AlIr (CsCl type): pressure required for a target Fermi velocity

For AlIr (CsCl type), the aim is a Fermi velocity of 4.832 ×10⁵ m/s, within 0.010 ×10⁵ m/s, by adjusting the pressure. Each run is calculated with PBEsol in GPAW. Runs could be performed at 0, 1.5, 3 and 6 GPa and at no other settings.

At 3 GPa, the first run yields 4.725 ×10⁵ m/s. With the value too low and only one run so far, a second run at 1.5 GPa is needed. It yields 4.669 ×10⁵ m/s. A straight line through the last two runs reaches the target at about 5.9 GPa. The nearest available setting, 6 GPa, gives 4.835 ×10⁵ m/s. This is close enough to the target, and three runs suffice.